**Share of Mg replaced by Cd and the maximum zone-centre vibration frequency of MgTe (R3m)**

Search for the share of Mg replaced by Cd that brings the maximum zone-centre vibration frequency of MgTe (R3m) to 148.38 cm⁻¹, within 6.00 cm⁻¹. The values are calculated with PBEsol in the unnamed plane-wave code. The calculations can be done at 0, 16.7, 66.7, 83.3 and 100 % and at no other setting.

At 83.3 %, the first run gives 250.07 cm⁻¹. This is too high. One run does not show the direction. A second run at 100 % gives 151.72 cm⁻¹. That meets the tolerance, and the search stops after two runs.